We are looking among 10 gallium-doped crystals for one with a substitution energy of 0.26 eV, to within 0.06 eV. Each candidate is calculated separately with PBEsol in the unnamed code. The following table collects the change in volume per atom of the candidates from earlier calculations.

| candidate | crystal structure | defect | change in volume (%) |
|---|---|---|---|
| PdPt3Si2Ge2 | Pm | Ga-doped, cell of 32 atoms | 0.162 |
| Si2GeSnC2 | Imm2 | Ga-doped, cell of 30 atoms | 0.460 |
| CoPtO2 | R-3m | Ga-doped, cell of 28 atoms | −0.013 |
| HfCoNiSi2 | C2/m | Ga-doped, cell of 30 atoms | 0.694 |
| Pb3O4 | Pbam | Ga-doped, cell of 28 atoms | 2.466 |
| YB6 | Pm-3m | Ga-doped, cell of 28 atoms | 6.460 |
| NbWSi3Ge | Pm | Ga-doped, cell of 24 atoms | 0.736 |
| Mo5Si3 | I4/mcm | Ga-doped, cell of 32 atoms | 0.521 |
| Rh2Sn | Pnma | Ga-doped, cell of 24 atoms | −1.520 |
| CdSiP2 | I-42d | Ga-doped, cell of 32 atoms | 0.781 |

For gallium-doped crystals, earlier results show a substitution energy that is mostly higher where the change in volume per atom is larger. We let this guide which candidate to try.

We begin with Ga-doped Mo5Si3 and obtain 0.83 eV. That is too high, so next we take a crystal with a smaller change in volume per atom: Ga-doped PdPt3Si2Ge2, whose change in volume per atom is 0.162 %. It gives −0.18 eV. Below target, so we go to Ga-doped Si2GeSnC2, whose change in volume per atom is larger at 0.460 %. Result: 0.57 eV. End of search, three runs in total. To reach 0.26 eV, the crystal would need a change in volume per atom between 0.162 % and 0.460 %, as both the results and the search rule indicate. None of the remaining untried candidates lies there. The closest value we obtained was 0.57 eV, for Ga-doped Si2GeSnC2.